**Screening crystals that contain boron by Drude plasma energy**

This part records a search among 9 crystals that contain boron for a Drude plasma energy of 4.211 eV, within 0.090 eV. Each candidate was calculated on its own with PBE in VASP 6.6.1.

For reference, this table shows the volume per atom of each candidate from earlier calculations.

| candidate | volume per atom (Å³) |
|---|---|
| YZrB4 (Immm) | 11.1 |
| HfTiB2 (R-3m) | 12.9 |
| CoNiB2 (P4/mmm) | 7.8 |
| LaPt2B2C (I4/mmm) | 13.6 |
| VB2 (P6/mmm) | 7.8 |
| TaVB4 (Immm) | 8.6 |
| ScRh3B (Pm-3m) | 14.0 |
| LaNi2B2C (I4/mmm) | 11.8 |
| RuB2 (Pmmn) | 9.0 |

For crystals that contain boron, the earlier data suggest a pattern: the volume per atom and the Drude plasma energy mostly move in opposite directions. So when I needed a lower Drude plasma energy, I looked at candidates with a larger volume per atom.

1. I calculated VB2 first. The result was 5.989 eV.
2. To bring the value down, I turned to a crystal with a larger volume per atom. That was HfTiB2, at 12.9 Å³, which gave 5.953 eV.
3. The value lies above the target, so I went on to ScRh3B, whose volume per atom is larger (14.0 Å³). It gave 3.667 eV.
4. Following a straight line through the last two results leads to a volume per atom of about 13.7 Å³. I ran LaPt2B2C, the nearest remaining candidate at 13.6 Å³, and obtained 4.737 eV.

After four runs, I stopped the search without a match. Judging from the results so far and the rule that guided the search, the wanted crystal should have a volume per atom between 13.6 Å³ and 14.0 Å³, but none of the untried candidates lies in that range. The closest result was that of LaPt2B2C, at 4.737 eV.